### Locating a prescribed minimum direct gap within crystals of space group P2_1/c

This section searches 9 crystals of space group P2_1/c for a minimum direct gap of 1.7 eV, with a tolerance of 0.1 eV. The calculations use PBE+D3(BJ) in VASP 6.6.1 and proceed candidate by candidate. The volume per atom of each candidate has been calculated before. The table that follows reports these results.

```
candidate	volume per atom (Å³)
BiTeI	38.22
GaH3O3	7.87
Se3Cl2	25.81
InH3O3	9.56
AgSb2	28.90
InTeI	35.22
Sn5O6	17.46
AlH3O3	7.20
P2S3	21.57
```

Among crystals of space group P2_1/c, a larger volume per atom has in earlier results mostly gone together with a smaller minimum direct gap. The search draws on this tendency. We begin with InH3O3, which gives 3.1 eV. The result exceeds the target. We therefore turn to Sn5O6, whose volume per atom of 17.46 Å³ is larger. Its value is 1.7 eV. This lies within the tolerance. This crystal is the one that was sought.